Goal: the strain along [110] under uniaxial stress at which the mean nearest-neighbour distance of BaSn2PbO6 (P4/mmm) reaches 2.240 Å, within 0.001 Å. Calculations use SevenNet-l3i5 in SevenNet 0.13.0. The choice is limited to -3, -2, -1 and 0 %. Runs at other settings are not possible.

First setting 0 %. The value comes out as 2.245 Å. Current value: too high. Since stretching a crystal usually moves its atoms apart, the search moves toward -1 %. The run at -1 % gives 2.240 Å. This is close enough. The search is complete after two runs.